At which pressure does the minimum direct gap of SiO2 (I-42d) come to 6.206 eV, within 0.040 eV? We find out with PBEsol in Quantum ESPRESSO. Our data set gives results at 0, 2, 4 and 8 GPa only.

The first run, at 0 GPa, gives 5.835 eV. With the first run placed at the extreme end of the range and its result too low, the search could only move in one direction. 2 GPa was therefore tried next, giving 6.083 eV.

One step more in the same direction: 4 GPa. The result is 6.289 eV. The search ends without a match. Results for 2 GPa and 4 GPa bracket the target of 6.206 eV, but both miss the tolerance. We report 4 GPa as the closest, at 6.289 eV. Linear interpolation puts the target near 3.2 GPa.